The objective is a mean nearest-neighbour distance of 1.986 Å for Ti2Ni2N3F3 (R3), to within 0.002 Å, by adjusting the biaxial strain in the (0001) plane. Each run is a PBE calculation in VASP 6.6.1. Only the following settings can be evaluated: -2, -1, 0, +1 and +2 %.

An initial run is made at 0 % and gives 1.969 Å. The value so far is too low. Since stretching a crystal usually moves its atoms apart, the next run uses +1 %, which gives 1.980 Å. Using a linear estimate from the last two runs, the target lies at about +1.5 %. The nearest available setting, +2 %, gives 1.990 Å. No setting is found. The target of 1.986 Å falls between the results of +1 % and +2 %, which are adjacent settings, and neither is within the tolerance. The result for +2 %, 1.990 Å, is the closer of the two. Linear interpolation gives about +1.6 % as the setting that would meet the target.

All runs discussed in the preceding text are summarized in the table below, in order of execution.

| strain (%) | mean nearest-neighbour distance (Å) |
|---|---|
| 0 | 1.969 |
| 1 | 1.980 |
| 2 | 1.990 |